Question: which of the 9 crystals of space group P2/m has a density of states near the Fermi level of 0.58 states/eV per atom, within 0.02 states/eV per atom? I calculate the density of states near the Fermi level with PBEsol in SIESTA 5.4.2, one candidate at a time. Structure relaxation was done earlier, with r2SCAN. Known mean atomic mass of each candidate:

| candidate | mean atomic mass (u) |
|---|---|
| WMo3 | 117.9 |
| TiNbMo4 | 87.4 |
| HfMoTe2Se2 | 114.6 |
| Al5Ni | 32.3 |
| Cu5Pt | 85.5 |
| Zr2TiMoN4 | 47.8 |
| HfWTe2Se2 | 129.2 |
| TiMo3N4 | 49.0 |
| Si3Pb | 72.9 |

My choice follows earlier results for crystals of space group P2/m, in which a higher mean atomic mass mostly came with a higher density of states near the Fermi level.

1. First candidate: Cu5Pt. Its density of states near the Fermi level comes out as 0.30 states/eV per atom.
2. Too low. I switch to a higher mean atomic mass, choosing HfWTe2Se2 at 129.2 u: 0.60 states/eV per atom.

This is the crystal sought. Search finished after two runs.